Here we have 9 sheets that contain fluorine, and we want the one whose effective electron mass is 0.407 mₑ, give or take 0.020 mₑ. The effective electron mass of each candidate gets calculated with PBEsol in VASP 6.6.1, one after the other. We can write down the band gap for each candidate, since earlier calculations already give it:

| candidate | band gap (eV) |
|---|---|
| PbBrF | 2.958 |
| SiPH6F | 4.892 |
| SrBiSe2F | 0.730 |
| PH6CF | 4.148 |
| ZnCdF4 | 3.864 |
| SrBiO2F | 1.406 |
| SrBiTe2F | 0.840 |
| GePH6F | 4.245 |
| SrBiS2F | 0.783 |

Going by earlier results for sheets that contain fluorine, those whose band gap is larger mostly have an effective electron mass that is larger. That steers the next pick. The first candidate is GePH6F, and it gives 0.497 mₑ. That is too high, so a crystal with a smaller band gap comes next: ZnCdF4, with a band gap of 3.864 eV. It gives 0.557 mₑ. So ZnCdF4 is a step the wrong way, which tells us there's more to this than the band gap. Since the last result is too high, tried SrBiO2F (a smaller band gap, 1.406 eV) and got 0.204 mₑ. Drawing a straight line through these two points, the target falls near a band gap of 2.820 eV. Closest among the remaining crystals is PbBrF (2.958 eV), which gives 0.416 mₑ. This is the crystal that meets 0.407 mₑ, and we stop.